Among 11 crystals of space group I-4m2, we seek one whose elastic constant C12 is 32.63 GPa, to within 2.00 GPa. Runs in VASP with PBEsol give the elastic constant C12 candidate by candidate.

The table lists the mean nearest-neighbour distance of every candidate, taken from earlier calculations.

```
candidate  mean nearest-neighbour distance (Å)
LaNbGe2O8                                1.844
AlIn4As5                                 2.587
HfSi2SnO8                                1.713
Mg3Hg2Se5                                2.598
AlGa2As2P                                2.412
SiGe5                                    2.429
MgCd2Te2S                                2.671
SnSiO4                                   1.834
Sc2GeTe4                                 2.884
CaLiGaP2                                 2.574
Al2InSbP2                                2.472
```

In crystals of space group I-4m2, a larger mean nearest-neighbour distance usually comes with a lower elastic constant C12, according to earlier results. The search relies on this.

The candidate Sc2GeTe4 goes first and gives 12.43 GPa. That is too low, so the next candidate has a smaller mean nearest-neighbour distance: Mg3Hg2Se5, at 2.598 Å. It gives 31.25 GPa. The result matches the target of 32.63 GPa within the tolerance. This is the crystal the search looks for.